The aim was to find the pressure at which the lattice parameter b of Si4Ge2Sn3C5 (Cm) reached 3.164 Å, within 0.002 Å. This was determined by calculations with r2SCAN in VASP 6.6.1. Only the settings 0, 1.5, 3 and 4.5 GPa were open to calculation.

A first calculation at 0 GPa yielded 3.178 Å. The value so far was too high. Since pressure usually shortens the lattice parameters, the next run used 1.5 GPa, which gave 3.168 Å. Since the previous step had not gone far enough, the next run went on to 4.5 GPa. It gave 3.149 Å. The results at 1.5 GPa and 4.5 GPa fell on either side of the target, so 3 GPa, between them, was chosen next. The result was 3.158 Å. The results for the neighbouring settings 1.5 GPa and 3 GPa lay on either side of 3.164 Å, and both were outside the tolerance. The closest was 3.168 Å, obtained with 1.5 GPa. Interpolating linearly between the two results gave about 2.1 GPa for the target.